We look for the biaxial strain in the (010) plane that gives ZrTiO4 (Pmn2_1) a strain normal to the plane of 1.280 %, within 0.100 %. Each run is a PBEsol calculation in GPAW 26.7.0. Only the settings -1.6, -0.8, +0.8 and +1.6 % can be used for the runs.

First we calculate at -0.8 %. This gives 0.903 %. The current value is too low. Because a crystal that is stretched in a plane usually gets thinner across it, the next setting is -1.6 %. This run gives 1.274 %. That meets the target of 1.280 %. No more runs are needed.